Which of 12 crystals of space group P2_1/c has a transverse speed of sound of 3.2 km/s, within 0.1 km/s? We calculate the transverse speed of sound for one candidate at a time, using PET-OMat-S in UPET. We already have the mean nearest-neighbour distance for each candidate from earlier calculations. Here they are.

```
candidate   mean nearest-neighbour distance (Å)
MgAs2P2                                    2.38
CoAgAs4                                    2.39
CoPdGe2                                    2.40
TaFeO4                                     1.99
MgAs4                                      2.51
GaIr2Ge                                    2.52
SrVAs2                                     2.56
HfO2                                       2.08
RuOsP4                                     2.29
TiCo2NiSi2                                 2.33
PdIrGe2                                    2.49
MgNiTe4                                    2.68
```

I used a trend from earlier results for crystals of space group P2_1/c. In these, a larger mean nearest-neighbour distance mostly comes with a lower transverse speed of sound. The search begins with MgAs2P2. Its transverse speed of sound is 2.7 km/s. This is too low. So we pick a crystal with a smaller mean nearest-neighbour distance: RuOsP4, with 2.29 Å. It gives 4.1 km/s. Fitting a straight line to the last two results, we expect the target at a mean nearest-neighbour distance of about 2.35 Å. The best match left is TiCo2NiSi2, with 2.33 Å. This gives 3.1 km/s. It meets the target within the tolerance. The search needed three runs to find this crystal.